The question is which of 13 films with (100) faces that contain bismuth has an ionisation energy of 2.2 eV, within 0.1 eV. It is answered by calculating the ionisation energy of the candidates one by one, with PBEsol in VASP. For each candidate, the mean nearest-neighbour distance has been calculated before. The values are as follows.

```
candidate	crystal structure	film	mean nearest-neighbour distance (Å)
CuBiTeO(100)	P4/nmm	8.0 Å	2.329
AgBiTeO(100)	P4/nmm	4.1 Å	2.406
CuBiSeO(100)	P4/nmm	3.9 Å	2.223
LiBiTeSe(100)	Pmn2_1	4.4 Å	2.751
BaSrBi(100)	Imm2	5.1 Å	3.392
Bi2Se2O(100)	P4/nmm	4.0 Å	2.450
LaBiSe2O(100)	P4/nmm	8.2 Å	2.511
BiSbSe3(100)	Pnma	11.6 Å	2.711
Bi2O3(100)	P2_1/c	10.8 Å	2.166
BiPO4(100)	Cmcm	10.5 Å	1.684
KMgBi(100)	P4/nmm	9.7 Å	3.106
NaYBi(100)	I4/mmm	4.8 Å	3.080
K5Sr2Bi3(100)	I4/mmm	11.5 Å	3.478
```

Earlier results for films with (100) faces that contain bismuth show that those with a larger mean nearest-neighbour distance mostly have a lower ionisation energy. This is used to guide the choice of the next candidate. The search is started with Bi2O3(100). Its ionisation energy comes out as 4.5 eV. The result lies above the target. For this reason NaYBi(100) is taken next, as its mean nearest-neighbour distance is larger (3.080 Å). A value of 2.9 eV is obtained. This result is too high, so a crystal with a larger mean nearest-neighbour distance is chosen next: BaSrBi(100), whose mean nearest-neighbour distance is 3.392 Å. It gives 2.2 eV. With this crystal the target is reached, so no further candidates need to be calculated.